Finding the pressure at which ScInN2 (P4/mmm) reaches a target band gap

The task is to find the pressure at which ScInN2 (P4/mmm) has a band gap of 0.394 eV, to within 0.008 eV. Calculations with PBEsol, performed in FLEUR, provide the answer. The calculations use structures that had previously been relaxed with PBE. Runs are available at 0, 1.5, 3 and 4.5 GPa and at no other settings.

The run at 0 GPa serves as a starting point and gives 0.338 eV. An extreme setting was tried first. Its result falls short of the target, which leaves settings on one side only. Next: 1.5 GPa, with 0.394 eV. With this value the target of 0.394 eV is met within the tolerance, and the search is finished.